## Finding the biaxial strain in its plane that gives WMoS4 (single layer) a desired band gap

At which biaxial strain in its plane does the band gap of WMoS4 (single layer) come to 1.54 eV, within 0.06 eV? We settle this by calculations with PBEsol in GPAW. Calculations are available only at the following settings: 0, +1.5, +3 and +6 %.

Starting at +3 %, the result is 1.22 eV.

Since the result is too low and one point says nothing about the trend, we add a run at 0 %. It gives 1.81 eV.

The last two runs, joined by a straight line, suggest about +1.4 %. We therefore try +1.5 %, the nearest available setting, which gives 1.56 eV.

With that, the target is met within the tolerance, and the search ends.

For reference, all of the runs discussed so far are collected in the following table in the order in which they were made.

| strain (%) | band gap (eV) |
|---|---|
| 3 | 1.22 |
| 0 | 1.81 |
| 1.5 | 1.56 |